The biaxial strain in the (11-20) plane is sought at which BaTiO3 (R3m) has a strain normal to the plane of -0.624 %, with a tolerance of 0.070 %. Calculations with MACE-MPA-0 in MACE 0.3.16 decide the question. Runs can be performed at -1.6, -0.8, +0.8 and +1.6 %, and at no other setting.

A first calculation at +0.8 % returns -0.321 %. It is known that a crystal that is stretched in a plane usually gets thinner across it. With the present value too high, the next run uses +1.6 % and gives -0.605 %. With this result the target of -0.624 % is reached within the tolerance, and the search stops.